For CrFeAs4 (P2/m), the biaxial strain in the (001) plane is varied until the strain normal to the plane lies within 0.080 % of 0.978 %. The strain normal to the plane at each setting is calculated with PET-OMat-S in UPET 0.3.1. Runs are available only at -2, -1, +1 and +2 %.

At +1 %, the starting point, the result is −0.374 %. The result so far is too low. Since a crystal that is stretched in a plane usually gets thinner across it, the next run uses −2 %, which gives 0.938 %. Result: −2 %, with 0.938 %, meets the target of 0.978 %.